At which share of Nb replaced by Ta does the volume per atom of Nb4CN (P2_1/m) reach 13.899 Å³, within 0.020 Å³? Calculations with r2SCAN in the unnamed plane-wave code answer this. Runs are possible only at 0, 12.5, 62.5, 87.5 and 100 %.

The search begins with a run at 87.5 %, which gives 13.621 Å³. This lies below the target. A second run at 100 % should show which way to go. It yields 13.584 Å³. The result moved away from the target. Reversing the direction, we run at 62.5 % and get 13.696 Å³. The value moved toward the target but did not reach it. A run further on, at 12.5 %, gives 13.859 Å³. By a linear estimate, the target lies at about 0 %. The next run is at 0 %, the nearest available setting. It yields 13.901 Å³. The tolerance is met, so the search ends. It took five runs in total.

Here are the runs described above, listed in the order made.

| share replaced (%) | volume per atom (Å³) |
|---|---|
| 87.5 | 13.621 |
| 100 | 13.584 |
| 62.5 | 13.696 |
| 12.5 | 13.859 |
| 0 | 13.901 |